The biaxial strain in the (001) plane at which SnPbO3 (I4/mcm) reaches a given mean nearest-neighbour distance

This part of the data set asks at which biaxial strain in the (001) plane the mean nearest-neighbour distance of SnPbO3 (I4/mcm) reaches 2.1815 Å, within 0.0008 Å. The answer comes from calculations with r2SCAN in VASP. Calculations exist at -1.5, -0.75, 0, +0.75 and +1.5 %. Settings in between were not run.

The search starts at 0 %, where the result is 2.1760 Å. We know that stretching a crystal usually moves its atoms apart. With the value so far too low, the next run is placed at +1.5 %. It gives 2.1819 Å. This is within the tolerance, and the search ends after two runs.